## The biaxial strain in the (001) plane at which VWC2 (Pmm2) reaches a desired volume per atom

To find where the volume per atom of VWC2 (Pmm2) comes to 10.10 Å³, within 0.02 Å³, we vary the biaxial strain in the (001) plane and calculate each setting with PBEsol in GPAW. We can compute the crystal only at 0, +1, +2 and +3 %.

The search opens at 0 % with a result of 9.72 Å³. The value so far is too low. Since stretching a crystal usually gives it more volume, the next run moves to +2 %, which gives 9.97 Å³. A linear estimate from the last two results points to about +3.0 %. We run the closest setting, +3 %, and get 10.09 Å³. This one is within the tolerance, and the search finishes.

Here are all the runs, in the order they were made.

| strain (%) | volume per atom (Å³) |
|---|---|
| 0 | 9.72 |
| 2 | 9.97 |
| 3 | 10.09 |